# Setting the density of states near the Fermi level of Si6GeC (Pm) through control of biaxial strain in the (001) plane

At which biaxial strain in the (001) plane the density of states near the Fermi level of Si6GeC (Pm) reaches 0.084 states/eV per atom, within 0.005 states/eV per atom, is determined below by a series of r2SCAN calculations in GPAW. Geometries were taken from a prior relaxation with PBE. The available runs are restricted to the settings -4.5, -3, -1.5 and 0 %.

The initial run is made at 0 % and gives 0.057 states/eV per atom.

Because the initial run was made at the extreme setting and its value was too low, the search could continue in one direction only. At -1.5 % the value is 0.085 states/eV per atom.

This meets the target within the tolerance, and the search is concluded.